The task is to find the shear strain between [110] and [001] that gives AlAs (zinc blende) a minimum direct gap of 1.827 eV, to within 0.020 eV. The minimum direct gap is calculated with PBEsol in VASP. Only the settings 0, +2.25, +4.5 and +6.75 % can be computed.

At 0 %, the calculation yields 1.896 eV.

The opening run sat at one end of the range of settings. Its value is too high. This leaves only the settings on one side. The search continues with +2.25 %, which yields 1.785 eV.

The search ends without a setting that meets the tolerance. The target of 1.827 eV is bracketed by the results for 0 % and +2.25 %, which are neighbours. Of these, +2.25 % comes closest, with 1.785 eV. Between the two results, a straight line meets the target near +1.4 %.